### Which of the crystals of four elements has the wanted minimum direct gap

Target: a minimum direct gap of 1.125 eV, give or take 0.100 eV. Candidates: 12 crystals of four elements. Method: MS2 in VASP, one crystal per run. Known mean nearest-neighbour distances of the candidates, from earlier calculations:

| candidate | structure | mean nearest-neighbour distance (Å) |
|---|---|---|
| Al3Ga2Sb4As | Imm2 | 2.6053 |
| Ba2TaBiO6 | Pmm2 | 2.1264 |
| Al3SbAsP | Cm | 2.4360 |
| Hf2SiPbO8 | P2 | 1.9071 |
| Hf2TiPb3O9 | P4/mmm | 2.1615 |
| BaZr2PbO6 | P4mm | 2.1831 |
| LaYH6O6 | P-6 | 1.1853 |
| AlGaSbAs | I2_12_12_1 | 2.5102 |
| Sc3AlGaN5 | Cm | 2.1279 |
| Cd5Te2Se2S | Imm2 | 2.6667 |
| Al2GaSb2As | P3m1 | 2.5499 |
| K2SrSb2O7 | I4/mmm | 2.1415 |

In earlier results for crystals of four elements, mean nearest-neighbour distance and minimum direct gap mostly move in opposite directions: a larger mean nearest-neighbour distance, a smaller minimum direct gap. That tells us where to look.

The first crystal calculated is BaZr2PbO6. Result: 3.604 eV.

Above target. Next is Cd5Te2Se2S, with a larger mean nearest-neighbour distance of 2.6667 Å. Result: 0.811 eV.

On a straight line through the last two points, the target needs a mean nearest-neighbour distance of roughly 2.6123 Å. Nearest among those left: Al3Ga2Sb4As, at 2.6053 Å. It gives 0.869 eV.

Too low, so we go to a smaller mean nearest-neighbour distance: AlGaSbAs (2.5102 Å), which gives 1.150 eV.

This crystal meets the condition, and the search ends here.